**Matching a wanted shear modulus within crystals of space group P4/mmm**

I searched 12 crystals of space group P4/mmm for a shear modulus of 120.6 GPa, allowing 4.0 GPa either way, calculating one candidate at a time with PBEsol in VASP.

Here are the candidates with their mean nearest-neighbour distance, as found in earlier calculations:

| candidate | mean nearest-neighbour distance (Å) |
|---|---|
| BaCdO2 | 2.56 |
| TaAl2Rh | 2.75 |
| LiGaO2 | 1.91 |
| SrCaNb2O6 | 2.16 |
| V2CrFe | 2.46 |
| Li2InPTe | 2.59 |
| Ba2SeS | 3.22 |
| Ti3Ru2Mo | 2.65 |
| K4HBr3 | 3.10 |
| ZrTiCN | 2.20 |
| AlMo3 | 2.71 |
| Mg2HfTiO6 | 2.07 |

Among crystals of space group P4/mmm, the earlier calculations mostly pair a larger mean nearest-neighbour distance with a lower shear modulus. I applied this rule only to crystals of space group P4/mmm when choosing the next candidate.

First I calculated BaCdO2 and got 39.6 GPa. That is too low, so I moved to a crystal with a smaller mean nearest-neighbour distance: LiGaO2, at 1.91 Å. It gave 123.2 GPa. LiGaO2 gives 123.2 GPa, close enough to 120.6 GPa. In total I needed two runs.